**Finding the biaxial strain in the (001) plane that gives B2SbAs (P-4m2) the wanted shear modulus**

We want the biaxial strain in the (001) plane at which B2SbAs (P-4m2) has a shear modulus of 97.4 GPa, within 0.5 GPa. The calculations for this are done with PBEsol in Quantum ESPRESSO. One practical point before we go on: calculations can be done only at 0, +1.2, +2.4 and +3.6 %.

Our first run is at +1.2 %. It gives 100.2 GPa. Too high. To see which way the value moves, we need a second run, this time at +3.6 %. It gives 93.8 GPa. Following a straight line through the last two runs, the target should be at about +2.2 %. So we try +2.4 %, the nearest available setting, and get 97.2 GPa. This falls within the tolerance, so the search is finished.